Finding the pressure at which Sc3InB (Pm-3m) reaches a target mean nearest-neighbour distance

For Sc3InB (Pm-3m), the aim is to find the pressure at which the mean nearest-neighbour distance comes to 2.4645 Å, within 0.0050 Å, using LAK calculations in VASP. Within this work, runs are possible at 0, 3, 6 and 12 GPa and at no other settings.

Starting at 3 GPa, the calculation gives 2.5333 Å.
It is known that pressure usually brings the atoms closer together. With the present value too high, the next run therefore uses 12 GPa, which yields 2.4628 Å.
Here the tolerance is met, and the search stops after two runs in total.
An interpolation between the runs puts exactly 2.4645 Å at about 11.78 GPa.